The question is at which pressure the density of MgZnO2 (P-4m2) reaches 4.3 g/cm³, within 0.1 g/cm³. I answered it with r2SCAN+D3(BJ) calculations in the unnamed plane-wave code. I can only run it at 0, 5, 10 and 15 GPa.

I started at 10 GPa. That gives 4.6 g/cm³.

The current value is too high. The relevant fact here is that pressure raises the density. Following it, the next setting is 0 GPa. That run gives 4.3 g/cm³. That is close enough to the target of 4.3 g/cm³, and I stopped there.